The aim is to find the pressure giving CsRbPb2I6 (P4/mmm) a lattice parameter a of 5.89 Å, accurate to 0.02 Å. Each run is a PET-MAD-S 1.6 calculation in UPET. We can run calculations at 0, 1.5, 3, 4.5 and 6 GPa and at no other settings.

At 0 GPa, the first value obtained is 6.34 Å. The value so far is too high. Since pressure usually shortens the lattice parameters, the next run moves to 1.5 GPa, which gives 6.17 Å. Drawing a straight line through the last two results puts the target at roughly 4.0 GPa. We therefore run at 4.5 GPa, the closest setting available, and get 5.95 Å. From a straight line through the last two runs, the target should lie near 5.3 GPa. A run at 6 GPa, the nearest setting on offer, gives 5.88 Å. That is close enough to the target of 5.89 Å, and the search stops after four runs.

All of the runs above are collected in the following table, in the order in which they were made.

```
pressure (GPa)  a (Å)
0                6.34
1.5              6.17
4.5              5.95
6                5.88
```